At which pressure does the mean nearest-neighbour distance of Sc2AlInN4 (Imma) reach 2.1506 Å, within 0.0010 Å? This is answered here by calculations with PBEsol in VASP 6.6.1. For reference, the available settings are 0, 3, 6 and 9 GPa, and no others.

Starting at 0 GPa, the calculation gives 2.1668 Å. So far the result is too high, and pressure usually brings the atoms closer together. The search therefore continues with 3 GPa, and the value becomes 2.1584 Å. A straight line through the last two runs reaches the target at about 5.8 GPa. The nearest available setting is 6 GPa, which gives 2.1502 Å. This lies within the tolerance, so the search ends after three runs.